Matching a desired density within a set of crystals that contain fluorine

The task is to find, among 12 crystals that contain fluorine, a crystal whose density is 1.0 g/cm³, allowing a deviation of 0.1 g/cm³. We calculate the candidates one after another with PBE in VASP.

The following table lists the known mean atomic mass of each crystal.

```
candidate,mean atomic mass (u)
CsF (rock salt),76
Sr2NF (R-3m),52
AsH4F (P6_3mc),16
LiAuF2 (P4/mmm),60
Cs3AlF6 (Fm-3m),54
Cs3CoF6 (Fm-3m),57
BaSr3Cl4F4 (I4mm),51
LiMnF3 (P6_322),24
NaBF4 (Cmcm),18
YTaN2F2 (P-4m2),56
Ca2MgF6 (P-3m1),24
Cs2NaAlF6 (Fm-3m),43
```

Within crystals that contain fluorine, earlier results show that the density is mostly higher when the mean atomic mass is higher. This observation guides the choice that follows.

1. For the first run we choose BaSr3Cl4F4, and obtain 4.0 g/cm³.
2. Because this is too high, the next run is for AsH4F, a crystal with a lower mean atomic mass (16 u). It yields 1.0 g/cm³.

This crystal therefore meets the target of 1.0 g/cm³, and the search is complete. It took two runs.